Search over strain along [0001] under uniaxial stress for a target minimum direct gap in MgZnSeS (P3m1)

At what strain along [0001] under uniaxial stress does the minimum direct gap of MgZnSeS (P3m1) come to 1.659 eV, within 0.005 eV? To answer this, we ran calculations with LDA (VWN) in FLEUR at a sequence of settings. Structural relaxation had already been carried out with PBEsol before these values were calculated. Our runs are restricted to -0.8, 0, +0.8 and +1.6 %, which means any answer must come from among these points.

At 0 %, the first calculation returned 1.731 eV. The result lay too high. To learn which way to move, we ran a second calculation at +1.6 %, giving 1.657 eV. That is close enough to the target of 1.659 eV, and no further runs were needed.